At what pressure does the mean nearest-neighbour distance of TiNi2WSi4 (P2/m) reach 2.4022 Å, within 0.0010 Å? We answer this with PBE calculations in the unnamed code. Only a fixed set of settings can be run: 0, 2, 4 and 8 GPa.

The first run, at 0 GPa, gives 2.4148 Å. With the value too high, we look to what we know: pressure usually brings the atoms closer together. This points to 2 GPa, which gives 2.4078 Å. The linear estimate from the last two runs is about 3.6 GPa. The nearest setting is 4 GPa. There we get 2.4015 Å. That falls within the tolerance. We are done after three runs.

The table below lists all of these runs, in the order they were made.

| pressure (GPa) | mean nearest-neighbour distance (Å) |
|---|---|
| 0 | 2.4148 |
| 2 | 2.4078 |
| 4 | 2.4015 |